For AlGaInN3 (P3m1), the biaxial strain in the (0001) plane is varied until the volume per atom reaches 11.948 Å³ within 0.020 Å³, with each run calculated by PBEsol in ABINIT. At settings other than -2.4, -1.6, -0.8 and 0 %, no runs could be done.

Starting at 0 % gives a value of 12.395 Å³.
Up to this point the value was too high. It is known that stretching a crystal usually gives it more volume, so the search moved to −0.8 % and obtained 12.245 Å³.
From a straight line through the last two runs, the target should be reached near −2.38 %. The run at −2.4 %, the nearest available setting, gives 11.947 Å³.
This meets the target within the tolerance, which ended the search.